Search over the biaxial strain in the (001) plane for a target minimum direct gap of Ga2InAs3 (I-4m2)

We searched for the biaxial strain in the (001) plane that brought the minimum direct gap of Ga2InAs3 (I-4m2) to 0.27 eV, within 0.01 eV, using r2SCAN calculations performed with VASP. Before the properties were calculated, each structure had been relaxed at the PBEsol level. The grid of settings comprised -1.2, 0, +1.2 and +2.4 % only.

The initial setting was 0 %, giving 0.50 eV. A second run was needed to determine the direction, because the value was too high. At -1.2 % it gave 0.55 eV. The last step had moved in the wrong direction, so the next run was made on the other side, at +1.2 %. It gave 0.45 eV. The last step had moved in the right direction but not far enough, so the next run was made further on, at +2.4 %. It gave 0.28 eV. The value was within the tolerance, and the search was complete after four runs.